### Volume per atom of LaYCu2Sb4 (P4mm) as a function of biaxial strain in the (110) plane

To locate the biaxial strain in the (110) plane that brings the volume per atom of LaYCu2Sb4 (P4mm) to 22.54 Å³ (tolerance 0.08 Å³), we carried out a series of PBEsol calculations with the unnamed code. Calculations are available only at the following settings: -2.4, -1.2, 0, +1.2 and +2.4 %.

At 0 %, the calculation gives 22.96 Å³. It is known that stretching a crystal usually gives it more volume. As the value so far was too high, the search moved to −2.4 %, where the result was 22.25 Å³. A linear estimate from the last two results places the target near −1.4 %. At the closest available setting, −1.2 %, we obtain 22.58 Å³. With the target of 22.54 Å³ reproduced within the tolerance, the search is complete.

The following table gathers the runs described above, arranged in the order in which they were made.

```
strain (%),volume per atom (Å³)
0,22.96
-2.4,22.25
-1.2,22.58
```